Question: what pressure gives PH2SeC8F3 (P-1) a lattice parameter b of 5.934 Å, within 0.020 Å? The runs below use rVV10 as implemented in the unnamed code. I can run calculations only at the following settings: 0, 1.5, 3 and 6 GPa.

I start at 0 GPa and obtain 6.139 Å. The value so far is too high. Since pressure usually shortens the lattice parameters, I moved to 3 GPa, which gives 5.931 Å. The value is close enough to 5.934 Å, so I end the search after two runs. An interpolation between the runs places exactly 5.934 Å near 2.96 GPa.